Screening crystals of three elements for a target Young's modulus

This workflow searches 13 crystals of three elements for a Young's modulus of 28 GPa, accepting results within 7 GPa. Each candidate is calculated in turn with PW91 in SIESTA. Each candidate's volume per atom has already been calculated. The values are summarised in the table below.

```json
[
  {"candidate": "ZnCd2Se3", "structure": "I-4m2", "volume per atom (Å³)": 27.76},
  {"candidate": "Na3CuCl4", "structure": "P-43m", "volume per atom (Å³)": 26.74},
  {"candidate": "GaBP2", "structure": "R3m", "volume per atom (Å³)": 16.39},
  {"candidate": "GaH2F", "structure": "P4/mmm", "volume per atom (Å³)": 12.01},
  {"candidate": "MgCdTe2", "structure": "P3m1", "volume per atom (Å³)": 35.85},
  {"candidate": "ZnGeN2", "structure": "R3m", "volume per atom (Å³)": 12.10},
  {"candidate": "KBaI3", "structure": "P4/mbm", "volume per atom (Å³)": 55.49},
  {"candidate": "LuIn2Ge", "structure": "P4/mmm", "volume per atom (Å³)": 22.93},
  {"candidate": "Mg2CdSb2", "structure": "P-3m1", "volume per atom (Å³)": 27.74},
  {"candidate": "TaNbBi2", "structure": "Imm2", "volume per atom (Å³)": 23.66},
  {"candidate": "Na3BrCl2", "structure": "P-6m2", "volume per atom (Å³)": 24.52},
  {"candidate": "LiBiTe2", "structure": "R-3m", "volume per atom (Å³)": 29.96},
  {"candidate": "Li2InNi", "structure": "F-43m", "volume per atom (Å³)": 15.01}
]
```

Earlier results for crystals of three elements show that those with a larger volume per atom mostly have a lower Young's modulus, and this guides the choice of the next candidate.

1. First, GaBP2 is calculated, giving 177 GPa.
2. The result lies above the target. We therefore move to a larger volume per atom and try KBaI3 (55.49 Å³), which gives 9 GPa.
3. As the value falls short of the target, a crystal with a smaller volume per atom is chosen next. This is MgCdTe2, at 35.85 Å³, and the result is 31 GPa.

This is the crystal the search was looking for, so it ends here.